Question: which pressure gives Sc2AlGaO6 (Cm) a mean nearest-neighbour distance of 1.898 Å, within 0.001 Å? It is answered by runs with PET-OMat-S in UPET. Results can be obtained for 0, 2.5, 5 and 7.5 GPa, and for no other settings.

The first run, at 0 GPa, gives 1.913 Å. Known from physics: pressure usually brings the atoms closer together. With the current value too high, the search moves to 5 GPa and obtains 1.898 Å. Since this lies within the tolerance of the target value, no further runs are needed.